The aim is a volume per atom of 12.97 Å³ (tolerance 0.03 Å³) for MnGe (P2_13), to be reached by varying the biaxial strain in the (001) plane. Calculations use PBEsol in VASP. The accessible settings are restricted to -1.5, -0.75, 0, +0.75 and +1.5 %.

At 0 %, the initial calculation yields 12.83 Å³. +0.75 % is chosen next because the value is too low and stretching a crystal usually gives it more volume. This run gives 12.97 Å³. This lies within the tolerance, and the search ends after two runs.